### Selection of crystals that contain zirconium by shear modulus

The question considered here is which of 11 crystals that contain zirconium has a shear modulus of 55.9 GPa, within 5.0 GPa. The shear modulus is calculated for one candidate at a time with PET-OMat-S in UPET. Listed below is the formation energy of each candidate, as found in earlier calculations.

```
candidate             formation energy (eV/atom)
ZrNb2Mo3N6 (P3m1)                        −0.6975
CaZrCo10 (P6/mmm)                        −0.0069
NaLi2ZrCuSe4 (P-42m)                     −1.0668
Zr3HfN4 (P4/mmm)                         −1.8147
Zr3W2N5 (P-6m2)                          −1.0422
ZrNiSi2 (P4/mmm)                         −0.4800
ZrV2Co2 (I4/mmm)                          0.0379
ZrHfTi2N4 (Cmmm)                         −1.7562
ZrRuSi2 (P4/mmm)                         −0.3868
ZrHfSi4 (F222)                           −0.5104
ZrGe5Pb4 (I-4)                            0.3018
```

Among crystals that contain zirconium, a higher formation energy has generally gone together with a lower shear modulus in earlier results, and the search makes use of this.

For ZrGe5Pb4, the first candidate, the calculation yields 5.3 GPa. Being too low, this result points to a crystal with a lower formation energy. The choice falls on ZrNiSi2 (−0.4800 eV/atom), which yields 55.1 GPa. Since this result is within the tolerance, the crystal in question is the one looked for.